**Locating a crystal with a set elastic constant C12 among crystals of space group R3m**

Sought: one of 12 crystals of space group R3m with an elastic constant C12 of 127 GPa, within 4 GPa. Candidates are calculated one at a time with SevenNet-l3i5+D3(BJ) in SevenNet.

For each candidate, the volume per atom from earlier calculations is:

| candidate | volume per atom (Å³) |
|---|---|
| BiSbSe3 | 27.01 |
| Cs2SnI3Cl3 | 38.39 |
| ZrSi4C5 | 11.40 |
| MgScGaO4 | 11.36 |
| BiSbTeSe2 | 28.76 |
| Mg2PCl | 23.88 |
| LiCd5O3F5 | 15.32 |
| Ga3In2N5 | 13.18 |
| Sb2Te2S | 28.05 |
| InBiPCl | 27.10 |
| MgZn3HgS5 | 21.26 |
| Li2AlGaGe2 | 17.51 |

For crystals of space group R3m, earlier results link a larger volume per atom to a lower elastic constant C12 in most cases. The choice follows this rule.

Sb2Te2S is calculated first and gives 42 GPa. The result lies below the target, so ZrSi4C5 is tried next, as its volume per atom is smaller (11.40 Å³). It gives 121 GPa. The value falls short of the target, so the next candidate has a smaller volume per atom. MgScGaO4, at 11.36 Å³, gives 127 GPa. This meets the target within the tolerance, so the search ends here with this crystal.